We want to find the strain along [0001] under uniaxial stress at which GaInN2 (R3m) attains a phonon-limited electron mobility at 300 K along the stress of 2939.71 cm²/(V s), to within 10.00 cm²/(V s). This is done with a series of calculations using PBEsol in Quantum ESPRESSO. Mobilities combine HSE06 bands (VASP) with GGA electron–phonon couplings (Quantum ESPRESSO). For this question we are restricted to runs at -0.5, 0, +0.5 and +1 %.

A first calculation at 0 % returns 2796.94 cm²/(V s).

The value so far lies below the target. Since one run cannot show the direction to go, we try +1 % next and obtain 2945.96 cm²/(V s).

This lies within the tolerance of the target, so the search ends here.